Matching a wanted bulk modulus within a set of crystals that contain gold

Among 11 crystals that contain gold, we look for one with a bulk modulus of 84.38 GPa, to within 6.00 GPa. Calculations use r2SCAN in GPAW, one candidate per run.

From earlier calculations, the formation energy of each candidate is already known:

| candidate | formation energy (eV/atom) |
|---|---|
| Ga2Au (antifluorite) | -0.25 |
| AuPt (R-3m) | 0.03 |
| ZnAu (CsCl type) | -0.22 |
| AgAu3 (Cu3Au type) | -0.06 |
| NaAuTe (P6_3/mmc) | -0.62 |
| ScAuSn (half-Heusler) | -0.87 |
| AuPt (WC type) | 0.05 |
| LuAuSn (half-Heusler) | -0.90 |
| AlCd2AuTe4 (I-42m) | -0.46 |
| Au2Bi (cubic Laves) | 0.02 |
| AlAuTe2 (I-42d) | -0.36 |

The choice is guided by earlier results for crystals that contain gold, where a higher formation energy mostly went along with a higher bulk modulus.

We start with Au2Bi. Its bulk modulus comes out as 111.11 GPa.

That result is too high, so a crystal with a lower formation energy comes next: ZnAu, whose formation energy is -0.22 eV/atom. It gives 135.90 GPa.

Contrary to the rule of thumb, ZnAu takes us further from the target. The formation energy is clearly not the only factor, and we continue. Since the value is too high, the next candidate should have a lower formation energy. AlCd2AuTe4, with -0.46 eV/atom, gives 47.47 GPa.

Following a straight line through the last two points, we look for a formation energy near -0.36 eV/atom. That leads to AlAuTe2 (-0.36 eV/atom), with a result of 55.88 GPa.

Because the result is too low, Ga2Au is calculated next. Its formation energy of -0.25 eV/atom is higher, and it yields 87.46 GPa.

That matches the target within the tolerance. This crystal is the one we were looking for.